Tuning the lattice parameter b of GeSn (Imm2) by share of Ge replaced by Si

Calculations with GFN1-xTB in tblite 0.8.0 serve to establish the share of Ge replaced by Si at which GeSn (Imm2) attains a lattice parameter b of 14.0037 Å, within 0.0080 Å. The available runs are restricted to the settings 0, 25, 50, 75 and 100 %.

At 0 %, the first run yields 14.0981 Å. Because the initial run was made at the extreme setting and its value was too high, the search could continue in one direction only. At 25 % the value is 14.0222 Å.

The last step brought the result closer without reaching the target. A further step to 50 % gives 14.0015 Å. This meets the target within the tolerance, and the search is concluded.